We search 10 crystals of four elements for one with a maximum zone-centre phonon frequency without LO shift of 887 cm⁻¹. A deviation of up to 20 cm⁻¹ is accepted. Each candidate is calculated in turn with PET-OMat-S in UPET 0.3.1. For each candidate, earlier calculations provide the bulk modulus. The table collects these values.

| candidate | bulk modulus (GPa) |
|---|---|
| Y2AlGaP4 (Cm) | 43 |
| TiSi4GeN8 (I-4) | 219 |
| TaNbW2C4 (P2/m) | 327 |
| Fe2Pt2SnSb (R3m) | 120 |
| Cd6TeSeS4 (P3m1) | 47 |
| ErYZnCd (F-43m) | 56 |
| KLiSnN2 (P-4m2) | 52 |
| AlGa2AsP2 (Imm2) | 72 |
| Li4LaNbN4 (P2/m) | 96 |
| Zr6SiSnB (P-6) | 117 |

For crystals of four elements, earlier results link bulk modulus and maximum zone-centre phonon frequency without LO shift. When the bulk modulus is higher, the maximum zone-centre phonon frequency without LO shift is mostly higher as well. This guides the search. The first crystal tried is AlGa2AsP2. The result is 417 cm⁻¹. The value is too low. We therefore choose a crystal with a higher bulk modulus. That crystal is TiSi4GeN8, with 219 GPa. It gives 882 cm⁻¹. The value meets the target of 887 cm⁻¹. The search ends with this crystal.